Finding a target density among crystals that contain nitrogen

Among 9 crystals that contain nitrogen, we looked for one with a density of 5.0 g/cm³, within 0.1 g/cm³. The density was calculated with SevenNet-l3i5+D3(BJ) in SevenNet, candidate by candidate.

Each candidate came with a known mean atomic mass, shown below.

```
candidate   structure  mean atomic mass (u)
YSc4N5           R-3m                  33.9
RbAlH8N4         P4/n                  12.6
CsN3           P4/mmm                  43.7
MgGeN2         Pna2_1                  31.2
AlGa2As3N6         Cm                  39.6
Sc4AlN5          C2/m                  27.7
GaAlN2             Cm                  31.2
In7As3P3N        Imm2                  81.1
ScInN2           R-3m                  46.9
```

Among crystals that contain nitrogen, a higher mean atomic mass had mostly gone with a higher density in earlier results. We used this to choose.

The first candidate was ScInN2. Its density came out as 6.5 g/cm³. This was too high. We picked Sc4AlN5, with a lower mean atomic mass of 27.7 u. The result was 4.3 g/cm³. From the last two results, a straight line pointed to a mean atomic mass near 33.8 u. We took YSc4N5, whose mean atomic mass was 33.9 u. It gave 4.8 g/cm³. A linear estimate placed the target at a mean atomic mass of about 36.4 u. Among the remaining crystals, AlGa2As3N6 was closest at 39.6 u. It came out at 4.9 g/cm³. That was within the tolerance, so this crystal was the one sought. No more crystals were tried.